Finding a crystal with a given minimum direct gap among single layers

Using rVV10 in the unnamed code, we calculate the minimum direct gap of 11 single layers one at a time until we find one that reaches 1.78 eV within 0.05 eV.

Each candidate's mean nearest-neighbour distance is already available from earlier calculations, and the table below sets these values out.

```
candidate   mean nearest-neighbour distance (Å)
GeSnSb4Se8                               2.8552
Th2SeS5                                  2.5443
ZnPbO2                                   2.1201
GaInS2                                   2.4729
Bi4Se3S3                                 2.7568
GeSnSeS                                  2.5751
SiSbTe3                                  2.6307
HfIn2Se3                                 2.7941
Sc2Ge2Se5                                2.7551
Sn4Se7S                                  2.7311
Al2GaTe3                                 2.6054
```

For single layers, earlier results suggest that the mean nearest-neighbour distance and the minimum direct gap tend to move in opposite directions: a larger mean nearest-neighbour distance mostly comes with a smaller minimum direct gap. This helps us choose among the candidates.

For the first candidate, GeSnSeS, the minimum direct gap comes to 1.37 eV. Since the value is too low, the search turns to a smaller mean nearest-neighbour distance, choosing GaInS2 (2.4729 Å). It gives 1.75 eV. This crystal thus meets the target of 1.78 eV within the tolerance, and the search is complete after two runs.